Which of these 11 crystals of space group Cmcm that contain carbon has a volume per atom of 9.3 Å³, give or take 0.2 Å³? One candidate at a time, PBE calculations in VASP answer that. The mean atomic mass is already known for every candidate, as listed below.

```
candidate    mean atomic mass (u)
LuRe2SiC                   117.50
HoCrC2                      60.24
Cr3Co3IrC7                  43.51
Nd2Al3Fe4C3                 52.40
Tm3FeB5C2                   58.25
PrCr2GaC                    65.33
Mn3Fe2SiC                   45.23
V3Co2Ni2C7                  33.73
MnW3B2C                     91.44
Nb3Co4B5C2                  42.32
Zr2HfCN2                    66.83
```

To pick the next candidate, it helps that earlier results for crystals of space group Cmcm that contain carbon show the volume per atom mostly rising with the mean atomic mass: a higher mean atomic mass tends to mean a larger volume per atom.

1. First up is Zr2HfCN2, which gives 12.3 Å³.
2. To bring the value down, V3Co2Ni2C7 is next, as its mean atomic mass is lower (33.73 u). The result is 8.5 Å³.
3. A straight line through the last two results puts the target at a mean atomic mass of about 40.70 u. Of those left, Nb3Co4B5C2 comes nearest (42.32 u), and it gives 9.3 Å³.

Close enough: this is the crystal that was wanted.